The question considered here is the biaxial strain in the (001) plane at which Ba2IrO4 (I4/mmm) attains a strain normal to the plane of 0.6 %, with a tolerance of 0.1 %. Calculations with rev-vdW-DF2, carried out in CP2K 2026.2, are used to answer it. Calculations are available only at -2, -1, +1 and +2 %.

A first calculation at -2 % yields 1.2 %. Because a crystal that is stretched in a plane usually gets thinner across it, a value that is too high points to -1 % as the next setting. This run gives 0.6 %. This meets the target of 0.6 %. The search ends at -1 %, with 0.6 %, after two runs.